We want to find the biaxial strain in the (001) plane at which Ir2Si2Ge (I4/mmm) has a density of 10.56 g/cm³, to within 0.01 g/cm³. The calculations are done with r2SCAN in the unnamed code. Keep in mind that calculations are possible at 0, +0.75, +1.5 and +2.25 % and at no other settings.

We start at 0 % and obtain 10.66 g/cm³.

Known from physics: stretching a crystal usually lowers its density. With the current value too high, the search moves to +0.75 % and obtains 10.56 g/cm³. The target is reached within the tolerance after two runs, and the search is complete.